Among 10 crystals of space group R3m, the search looks for an effective electron mass of 0.107 mₑ, within 0.020 mₑ. Each candidate receives its own calculation with PBEsol in VASP 6.6.1.

Each candidate already has a calculated minimum direct gap from earlier work, listed here:

<table>
<tr><th>candidate</th><th>minimum direct gap (eV)</th></tr>
<tr><td>Zr2SnPbO6</td><td>2.56</td></tr>
<tr><td>HfSnO3</td><td>2.62</td></tr>
<tr><td>HfSi2N4</td><td>2.43</td></tr>
<tr><td>WSiSn2O8</td><td>2.06</td></tr>
<tr><td>SrCaNF</td><td>1.85</td></tr>
<tr><td>Mg2ZnCd2Te5</td><td>1.03</td></tr>
<tr><td>MgBe3HgS5</td><td>1.37</td></tr>
<tr><td>KNO3</td><td>2.97</td></tr>
<tr><td>Mg4Te3Se</td><td>1.88</td></tr>
<tr><td>Mg2Zn2SeS3</td><td>1.75</td></tr>
</table>

In earlier results for crystals of space group R3m, the effective electron mass is mostly larger when the minimum direct gap is larger. The candidates are chosen with this in mind.

The search starts with SrCaNF, whose effective electron mass comes out at 0.372 mₑ.

That is too high, so the next candidate has a smaller minimum direct gap: Mg2Zn2SeS3, with a minimum direct gap of 1.75 eV. It gives 0.182 mₑ.

The value is too high, so MgBe3HgS5, with a smaller minimum direct gap of 1.37 eV, comes next and gives 0.331 mₑ.

The result for MgBe3HgS5 moves away from the target, against the rule of thumb, so the minimum direct gap does not settle the matter alone. Since the value lies above the target, the search picks Mg2ZnCd2Te5, whose minimum direct gap of 1.03 eV is smaller. It gives 0.101 mₑ.

The crystal therefore fits the target, which ends the search.